**Finding the share of Cl replaced by Br that gives CrCl3 (single layer) a target lattice parameter a**

We look for the share of Cl replaced by Br at which CrCl3 (single layer) has a lattice parameter a of 6.34 Å, within 0.02 Å, using PW91 calculations in SIESTA 5.4.2. Calculations are available only at the following settings: 0, 16.7, 66.7, 83.3 and 100 %.

We start at 16.7 % and obtain 6.13 Å. The value is below the target, but the direction is not yet known, so we try 83.3 %. This gives 6.38 Å. A straight line through the last two runs reaches the target at about 73 %. The nearest available setting is 66.7 %, which gives 6.33 Å. The result is close enough to the target of 6.34 Å, and the search stops here.